The target is a formation energy of −0.95 eV/atom, within 0.03 eV/atom, among 11 crystals of space group Pm. Each candidate is calculated separately with PBE+D3(BJ) in VASP 6.6.1.

Known values of mean nearest-neighbour distance from earlier calculations:

```
candidate      mean nearest-neighbour distance (Å)
LiInBi7SbTe14                                 3.03
VPtSe2S2                                      2.38
GaIn3Se3S                                     2.54
TaWTe2S2                                      2.54
MgSn5O6                                       2.15
GaSbTeSe2                                     2.74
Mo4Te3SeS4                                    2.48
Al2In2Te3Se3                                  2.60
Sb4Se3SI4                                     2.79
Ti2Ta2Se3S5                                   2.47
WMo3Te7S                                      2.67
```

The choice is guided by earlier results for crystals of space group Pm: where the mean nearest-neighbour distance is larger, the formation energy is mostly higher as well.

1. The search starts with GaIn3Se3S: −0.51 eV/atom.
2. The value is too high, so VPtSe2S2 is tried next for its smaller mean nearest-neighbour distance of 2.38 Å. It gives −0.55 eV/atom.
3. This is more than the target, which points toward a smaller mean nearest-neighbour distance. MgSn5O6, with 2.15 Å, gives −1.52 eV/atom.

The results so far and the rule that guided the search place the wanted mean nearest-neighbour distance between 2.15 Å and 2.38 Å, but no untried candidate falls in that range. The closest result, after three runs, was that of VPtSe2S2, at −0.55 eV/atom.